Suppose we need the band gap of BAs (zinc blende) to be 1.56 eV, to within 0.01 eV. At which strain along [110] under uniaxial stress does that happen? Calculations with HSE06@PBE in GPAW can tell us. One detail to keep in mind is that the crystal structures were relaxed with PBEsol before these calculations were made. Keep in mind that runs can only be done at the following settings: -2.25, -1.5, -0.75 and 0 %.

The first calculation, at -0.75 %, gives 1.75 eV. Too high so far. One run is not enough to tell the direction, so the next calculation is at 0 %, giving 1.83 eV. A straight line through the last two runs reaches the target at about -2.53 %. The nearest available setting is -2.25 %, which gives 1.56 eV. Since this lies within the tolerance, no further runs are needed.

All of the runs discussed so far are collected in the following table, from first to last.

```
strain (%)  band gap (eV)
-0.75                1.75
0                    1.83
-2.25                1.56
```